A target ionisation energy among films that contain barium

This workflow searches 13 films that contain barium for one whose ionisation energy equals 7.05 eV to within 0.09 eV, calculating candidates one after another with HSE06 in VASP 6.6.1. A prior relaxation with PBEsol provided the crystal structures on which these calculations are based.

The table below lists the band gap of each candidate, as known from earlier calculations.

| candidate | crystal structure | film | band gap (eV) |
|---|---|---|---|
| BaTiSe3(11-20) | P3m1 | 4.5 Å | 2.5 |
| Ba6Sr5Pb4S15(100) | – | 11 Å, Pb at the surface | 1.6 |
| BaSrTiO4(100) | I4mm | 9.8 Å | 3.2 |
| BaBiBrO2(100) | I4mm | 4.1 Å | 3.8 |
| BaTe(110) | rock salt | 7.4 Å | 1.6 |
| Ba2SrS3(100) | – | 11 Å, Ba at the surface | 2.7 |
| BaZnAsF(100) | P4/nmm | 8.4 Å | 1.8 |
| Ba2YNbO6(110) | – | 9 Å, O at the surface | 3.6 |
| Ba3GaN3(0001) | – | 8 Å, Ga at the surface | 1.4 |
| BaCdAsF(100) | P4/nmm | 6.6 Å | 1.2 |
| Ra4Ba6Sr5S15(100) | – | 11 Å, Ra at the surface | 2.6 |
| BaIF(100) | P4/nmm | 4.6 Å | 5.1 |
| Ba6Sr5Ca4S15(100) | – | 11 Å, Ca at the surface | 2.6 |

Among films that contain barium, earlier results show that those with a larger band gap mostly have a higher ionisation energy. This guides the choice of the next candidate. Starting the search, Ba2SrS3(100) is calculated first and gives 4.30 eV. This is too low, so the next candidate should have a larger band gap. The choice is BaBiBrO2(100), whose band gap is 3.8 eV, and it gives 6.27 eV. The result falls short of the target, so the search moves to BaIF(100), whose band gap of 5.1 eV is larger. It gives 7.11 eV. The result matches the target of 7.05 eV within the tolerance, so the search stops with this crystal.